### Setting the maximum gap near the Fermi level of AlGaCu2S4 (I-42m) by means of the share of Cu replaced by Zn

I searched for the share of Cu replaced by Zn at which the calculated maximum gap near the Fermi level of AlGaCu2S4 (I-42m) equals 1.57 eV within 0.03 eV. All runs used HSE06 in the unnamed plane-wave code. I could run the calculations only at the following settings: 0, 6.25, 10 and 25 %.

The first run, at 6.25 %, gave 2.02 eV.

Too high a value and no indication of direction led to a second run, at 0 %, which yielded 2.17 eV.

From a straight line through the previous two runs, I estimated about 25.0 %. The nearest setting available was 25 %, where the value came out as 1.57 eV.

With this value inside the tolerance, I ended the search, having made three runs.

All of the calculations discussed above are summarised in the following table in order of execution.

| share replaced (%) | max. gap near the Fermi level (eV) |
|---|---|
| 6.25 | 2.02 |
| 0 | 2.17 |
| 25 | 1.57 |